The goal is the biaxial strain in the (0001) plane that brings the density of Ti2AlCuO6 (R3) to 4.56 g/cm³, with a tolerance of 0.01 g/cm³. The runs use MACE-MPA-0 in MACE 0.3.16. For this question, the workflow performs runs at -1.2, 0, +1.2 and +2.4 % and at no intermediate setting.

Starting at 0 %, the calculation gives 4.63 g/cm³. The value so far is too high. Since stretching a crystal usually lowers its density, the search moves to +2.4 %, which gives 4.50 g/cm³. A straight line through the two latest results meets the target near +1.3 %, so the next run uses +1.2 % and returns 4.56 g/cm³. That is within the tolerance, which ends the search after three runs.